The following question is considered: at which share of Ni replaced by Au is a lattice parameter c of 5.7501 Å obtained for NiSi (Pnma), within 0.0100 Å? It is answered by calculations with SevenNet-l3i5 in SevenNet 0.13.0. The settings open to calculation are restricted to 0, 6.25, 12.5 and 25 %.

The search is begun at 12.5 %, where 5.8886 Å is obtained.
This value is too high. Since a single run does not show in which direction to proceed, a second run is made at 25 %. It gives 5.9480 Å.
The direction of the last step must be reversed, and the run at 0 %, on the other side, gives 5.6845 Å.
If the last two runs are joined by a straight line, the target is reached at about 6.2 %. The nearest setting that can be used is 6.25 %, where the value is 5.7535 Å.
With this result the target of 5.7501 Å is reached within the tolerance, and the search is ended.